Calculations with PBE in VASP, one candidate at a time, are used to find which of 17 crystals that contain cobalt has a formation energy of -1.112 eV/atom, within 0.040 eV/atom.

The table below lists the mean nearest-neighbour distance for each candidate, taken from earlier calculations.

```json
[
  {"candidate": "Fe2CoPt", "structure": "Pmmm", "mean nearest-neighbour distance (Å)": 2.5427},
  {"candidate": "Co2Pd", "structure": "CdI2 type", "mean nearest-neighbour distance (Å)": 2.4945},
  {"candidate": "CoNiC2O6", "structure": "R-3", "mean nearest-neighbour distance (Å)": 1.4598},
  {"candidate": "Co2NiRuSi8", "structure": "Cm", "mean nearest-neighbour distance (Å)": 2.3282},
  {"candidate": "CoNi7Si4", "structure": "P-3m1", "mean nearest-neighbour distance (Å)": 2.3342},
  {"candidate": "TiAlCo6", "structure": "P4/mmm", "mean nearest-neighbour distance (Å)": 2.5105},
  {"candidate": "AlGaCo2Cu2As2", "structure": "Pm", "mean nearest-neighbour distance (Å)": 2.3573},
  {"candidate": "LiMgCo12P8", "structure": "P-6m2", "mean nearest-neighbour distance (Å)": 2.2684},
  {"candidate": "CdCoO3", "structure": "C2/c", "mean nearest-neighbour distance (Å)": 1.9081},
  {"candidate": "CoNi2RuSi8", "structure": "P4mm", "mean nearest-neighbour distance (Å)": 2.3392},
  {"candidate": "Mn2Fe4CoNi", "structure": "Pmmm", "mean nearest-neighbour distance (Å)": 2.4601},
  {"candidate": "Ti2GaFeCo2", "structure": "Cmcm", "mean nearest-neighbour distance (Å)": 2.4641},
  {"candidate": "Lu2Co3Si5", "structure": "Ibam", "mean nearest-neighbour distance (Å)": 2.3799},
  {"candidate": "CoAgSb4", "structure": "P2_1/c", "mean nearest-neighbour distance (Å)": 2.5576},
  {"candidate": "MnFe2Co9", "structure": "P4/mmm", "mean nearest-neighbour distance (Å)": 2.4953},
  {"candidate": "CoCu2Ag", "structure": "Cmmm", "mean nearest-neighbour distance (Å)": 2.6329},
  {"candidate": "TiCo", "structure": "WC type", "mean nearest-neighbour distance (Å)": 2.5166}
]
```

We can be guided by a trend seen before in crystals that contain cobalt: those with a larger mean nearest-neighbour distance mostly have a higher formation energy.

The first candidate is CoAgSb4, and its formation energy comes out as 0.000 eV/atom.

The result is above the target. The next candidate should have a smaller mean nearest-neighbour distance, so we take CdCoO3 (1.9081 Å) and obtain -0.920 eV/atom.

This is too high, so we turn to a crystal with a smaller mean nearest-neighbour distance: CoNiC2O6, with 1.4598 Å. It gives -1.136 eV/atom.

The result fits the target of -1.112 eV/atom, so this is the crystal we wanted. In all, the search took three runs.